This search looks for the biaxial strain in the (10-10) plane at which Fe2Mo (P6_3/mmc) has a density of 9.343 g/cm³, within 0.020 g/cm³. Each run uses PET-OMat-S in UPET. Runs are available only at 0, +1, +2 and +3 %.

The first run, at 0 %, gives 9.455 g/cm³.

So far the result is too high. Because stretching a crystal usually lowers its density, the search moved to +2 %. That run gave 9.219 g/cm³.

A straight line through the last two results meets the target near +0.9 %. The run at +1 % gives 9.333 g/cm³.

This is within the tolerance of the target, so the search stops.

The runs are summarized in the table below. They appear in the order in which they were carried out.

| strain (%) | density (g/cm³) |
|---|---|
| 0 | 9.455 |
| 2 | 9.219 |
| 1 | 9.333 |